# Setting the Fermi velocity of Ge2PbC (P3m1) by pressure

Calculations with LDA in SIESTA are used to locate the pressure at which the Fermi velocity of Ge2PbC (P3m1) equals 7.12 ×10⁵ m/s to within 0.03 ×10⁵ m/s. Runs are available only at 0, 2, 4 and 6 GPa.

Run 1 at 6 GPa: 7.66 ×10⁵ m/s. A run at one limit of the range gave a value that is too high. The search can only move inward from there. Next comes 2 GPa, with a result of 7.30 ×10⁵ m/s. A linear estimate from the last two runs puts the target near 0.0 GPa. The closest setting available is 0 GPa, and it yields 7.10 ×10⁵ m/s. The search is complete after three runs, since this value is within the tolerance.

The runs described above are summarized below in chronological order.

\begin{tabular}{lr}
\hline
pressure (GPa) & mean Fermi velocity (×10⁵ m/s) \\
\hline
6 & 7.66 \\
2 & 7.30 \\
0 & 7.10 \\
\hline
\end{tabular}